**Searching crystals of space group C2/m for a wanted band gap**

We have 15 crystals of space group C2/m. We want one with a band gap of 2.5 eV, give or take 0.2 eV. Each candidate is calculated separately with r2SCAN in VASP 6.6.1. One point on the geometry. The structures come from an earlier relaxation with PBEsol.

For each candidate, the mean atomic mass is already known. Here it is:

| candidate | mean atomic mass (u) |
|---|---|
| Ni2CuO3 | 38 |
| Mg5ZnO6 | 24 |
| Y6ScInN8 | 50 |
| LaCO | 56 |
| LiCo2AgO4 | 37 |
| CaC2 | 21 |
| CoNi4Si10 | 38 |
| In3Au | 135 |
| Hf5As5O2 | 108 |
| Ta2Mo2CN3 | 76 |
| Sc2Si2O7 | 23 |
| InSbOF5 | 43 |
| Ge3Bi2Te3Se3 | 114 |
| NaCrO2 | 27 |
| CoNi3Si8 | 38 |

Earlier results give us a hint for crystals of space group C2/m. Those with a higher mean atomic mass mostly have a smaller band gap. We let this guide the choice. The first candidate is LiCo2AgO4. Its band gap comes out at 1.3 eV. That is too low. So we want a crystal whose mean atomic mass is lower. We take CaC2, with a mean atomic mass of 21 u. It gives 2.5 eV. This is close enough to 2.5 eV. So this crystal is the one we wanted.